The aim is to find, among 9 point defects in crystals that contain oxygen, a crystal whose substitution energy is -3.031 eV to within 0.300 eV. Each candidate is calculated in turn with PBE using VASP 6.6.1.

The table below lists the change in volume per atom for each candidate, taken from earlier calculations.

| candidate | crystal structure | defect | change in volume (%) |
|---|---|---|---|
| Li3PO4 | Pmn2_1 | Sn-doped, cell of 32 atoms | 5.6 |
| CsRbCl2O6 | R3m | Se-doped, cell of 30 atoms | 1.3 |
| InCuO2 | R-3m | Ti-doped, cell of 28 atoms | -1.4 |
| VInB2O6 | R-3 | Ti-doped, cell of 40 atoms | 0.6 |
| Sr2TaGaO6 | I4/m | Cl-doped, cell of 40 atoms | 3.5 |
| Mg2SnO4 | Imma | In-doped, cell of 28 atoms | 0.6 |
| NaYC2O6 | C2 | B-doped, cell of 30 atoms | 1.3 |
| Ba2LaNbO6 | C2/m | Cl-doped, cell of 30 atoms | 3.6 |
| ZnGeO3 | R-3 | Mg-doped, cell of 40 atoms | -0.3 |

For point defects in crystals that contain oxygen, earlier results show that the substitution energy is mostly higher where the change in volume per atom is larger, so the search follows that trend.

First up is Cl-doped Ba2LaNbO6, with a result of 3.315 eV. The result is too high, so a crystal whose change in volume per atom is smaller comes next. That is Mg-doped ZnGeO3 (-0.3 %), which gives -2.954 eV. This is the one we were after, which ends the search after two runs.